Finding the biaxial strain in the (10-10) plane at which Si4SnC5 (R3m) reaches a given strain normal to the plane

We wish to determine the biaxial strain in the (10-10) plane for which Si4SnC5 (R3m) has a strain normal to the plane of −0.6 %, allowing a tolerance of 0.1 %. Each trial is a calculation with PET-MAD-S 1.6, carried out in UPET 0.3.1. Runs may be carried out at -1.5, -0.75, +0.75 and +1.5 %, and at no other settings.

At +0.75 %, the initial run gives −0.3 %. We know from physics that a crystal that is stretched in a plane usually gets thinner across it. With the present value too high, the appropriate next setting is +1.5 %, and the calculation there gives −0.6 %. This agrees with the target within the tolerance, and the search concludes.